## Dependence of the density of Zn3SiO5 (P4/nmm) on biaxial strain in the (001) plane

This experiment determines, with PBE in VASP, the biaxial strain in the (001) plane at which Zn3SiO5 (P4/nmm) has a density within 0.005 g/cm³ of 5.074 g/cm³. The available settings are limited to -1, -0.5, 0, +0.5 and +1 %, and each run uses one of these.

At 0 % the first result is 5.102 g/cm³. The current result is too high. It is known that stretching a crystal usually lowers its density, so the search moves to +0.5 %, where the value is 5.077 g/cm³. This meets the target of 5.074 g/cm³ within the tolerance, and the search stops here.